Point defects in crystals that contain titanium: search by substitution energy

This section searches 11 point defects in crystals that contain titanium for a substitution energy of 0.961 eV within 0.200 eV, calculating one candidate after another with PBEsol in the unnamed code. For each candidate, the distance to the site's neighbours is available from earlier calculations. The values are these:

| candidate | crystal structure | defect | mean distance to neighbours (Å) |
|---|---|---|---|
| Ti2CuAg | P4mm | Sc-doped, cell of 32 atoms | 2.91 |
| Ti2SnC | P6_3/mmc | Ge-doped, +1.6% biaxial strain in the (0001) plane, cell of 32 atoms | 3.03 |
| TiTaSi4 | Amm2 | W-doped, cell of 30 atoms | 2.64 |
| ZrTiTe2N | – | Sb-doped, sheet, cell of 35 atoms | 2.75 |
| Ti4O5 | I4/m | Nb-doped, cell of 36 atoms | 2.13 |
| Y2Ti2O7 | Fd-3m | N-doped, cell of 44 atoms | 1.95 |
| TiFe4Si3 | P4/mmm | P-doped, cell of 32 atoms | 2.34 |
| Hf4TiC5 | R-3m | Sc-doped, cell of 30 atoms | 2.31 |
| NaTiO2 | R3m | Co-doped, cell of 28 atoms | 2.16 |
| TiAg | P4/nmm | In-doped, cell of 32 atoms | 2.92 |
| TiNiSi2 | Pmmm | Co-doped, cell of 32 atoms | 2.58 |

Rule from earlier results, limited to point defects in crystals that contain titanium: a larger distance to the site's neighbours mostly goes with a lower substitution energy. This rule guides the choice.

1. Calculation begins with Ge-doped Ti2SnC, which gives -0.075 eV.
2. Too low. Next: Sc-doped Ti2CuAg, with a smaller distance to the site's neighbours (2.91 Å). Result: 0.175 eV.
3. A linear estimate gives about 2.53 Å for the distance to the site's neighbours required. Among the candidates not yet calculated, Co-doped TiNiSi2 is closest at 2.58 Å. Its result is 0.110 eV.
4. For Co-doped TiNiSi2 the value departs from the target against the expected trend. Factors other than the distance to the site's neighbours evidently contribute, and the search proceeds. Since the value lies below the target, P-doped TiFe4Si3 is chosen for its smaller distance to the site's neighbours of 2.34 Å. It yields 0.751 eV.
5. A straight line through the last two results puts the target at a distance to the site's neighbours of about 2.26 Å. Of the crystals left, Sc-doped Hf4TiC5 comes nearest, with 2.31 Å, and gives 1.089 eV.

This crystal is the one sought, and the search ends after five runs.